Using PBEsol in VASP, we looked for the share of Co replaced by Ir at which the lattice parameter a of TiCoSb (half-Heusler) equals 5.8962 Å to within 0.0100 Å. The calculations can only be carried out at 0, 25, 50, 75 and 100 %, so the answer has to come from among these settings.

The first run, at 50 %, gives 5.9715 Å. Since the value is too high and one point alone gives no direction, we try 25 % next, which yields 5.8986 Å. This meets the tolerance, and the search is finished.